Among 10 crystals of 5 elements, we search for a band gap of 3.5 eV, with a tolerance of 0.1 eV. The band gap is calculated for one candidate after another, with r2SCAN in VASP 6.6.1. The crystal structures were relaxed with PBE before these calculations. The following table lists the mean atomic mass of the candidates, which is already known.

| candidate | mean atomic mass (u) |
|---|---|
| Na2LiC3N3O3 (Cm) | 14.91 |
| ZrHfNb2VN5 (Imm2) | 57.65 |
| Ti2ZnCdSe2C2 (Pmm2) | 56.94 |
| CaMgWMoO8 (I-4) | 39.35 |
| CsRbNa4B2O6 (Pmm2) | 30.57 |
| Ag5PS4ICl (Pm) | 71.74 |
| K8Ag2Au2Bi3Sb (Cm) | 104.45 |
| Y4Sc2InBN8 (Pm) | 42.70 |
| Zn2Hg2TeSeS2 (Pm) | 100.33 |
| MgZnCd2Sn4O12 (R3) | 49.07 |

The choice was guided by earlier results for crystals of 5 elements. In that group, those with a higher mean atomic mass mostly have a smaller band gap. The search begins with Zn2Hg2TeSeS2. Its band gap is 0.2 eV. This is too low. So we pick a crystal with a lower mean atomic mass: MgZnCd2Sn4O12, with 49.07 u. It gives 1.9 eV. The value is too low, so the next crystal needs a lower mean atomic mass. We try Na2LiC3N3O3 (14.91 u) and get 5.0 eV. Fitting a straight line to the last two results, we expect the target at a mean atomic mass of about 31.44 u. The best match left is CsRbNa4B2O6, with 30.57 u. This gives 3.7 eV. A straight line through the last two results puts the target at a mean atomic mass of about 32.98 u. Of the crystals left, CaMgWMoO8 comes closest, at 39.35 u. It gives 3.5 eV. This is within the tolerance of the target. So this is the crystal we were looking for.